The aim is the pressure at which ScP2S4I (P4/mmm) has a mean nearest-neighbour distance of 2.34 Å, within 0.01 Å. Runs with r2SCAN in VASP are used to find it. Runs are available only at 0, 1.5, 3, 4.5 and 6 GPa.

The search starts at 0 GPa, which gives 2.42 Å. So far the value was too high. The next setting, 1.5 GPa, lies on the side indicated by the fact that pressure usually brings the atoms closer together. Its result was 2.40 Å. By a straight line through the two latest values, the target lies at about 6.0 GPa. At 6 GPa, the nearest setting, the result is 2.34 Å. This meets the target of 2.34 Å within the tolerance, and the search stops after three runs.

The table below lists all runs described above, in the order in which they were made.

| pressure (GPa) | mean nearest-neighbour distance (Å) |
|---|---|
| 0 | 2.42 |
| 1.5 | 2.40 |
| 6 | 2.34 |